At which biaxial strain in the (0001) plane does the mean nearest-neighbour distance of WMoTe2SeS (P3m1) reach 2.5771 Å, within 0.0005 Å? Calculations with rev-vdW-DF2 in VASP 6.6.1 answer this. Calculations can be run at 0, +0.5, +1 and +1.5 % and at no other settings.

The first run, at 0 %, gives 2.5734 Å. With the value too low, the search moves toward +0.5 % because stretching a crystal usually moves its atoms apart. That run gives 2.5768 Å. The tolerance is met, which completes the search after two runs.